At which pressure does the volume per atom of AlGaIn2O6 (P-6m2) reach 11.248 Å³, within 0.030 Å³? Calculations with SevenNet-l3i5 in SevenNet 0.13.0 answer this. Values are available at 0, 3, 6 and 9 GPa. Other settings have no entries.

The first run, at 9 GPa, gives 11.086 Å³.

Because pressure lowers the volume per atom, a value that is too low calls for a move to 6 GPa. The run with 6 GPa gives 11.252 Å³.

The target is met within the tolerance. The search ends after two runs.